Dependence of the density of Sr2HfSnO6 (Fm-3m) on pressure

Target: density of Sr2HfSnO6 (Fm-3m) equal to 6.834 g/cm³ (tolerance 0.010 g/cm³). Varied: pressure. Method: PBE, SIESTA 5.4.2. The permitted settings are 0, 2, 4 and 6 GPa. No other values can be requested.

The first run, at 0 GPa, gives 6.660 g/cm³. Value so far: too low. Physically, pressure raises the density. The search therefore moves to 4 GPa, with the result 6.831 g/cm³. This value meets the target within the tolerance, and the search is finished after two runs.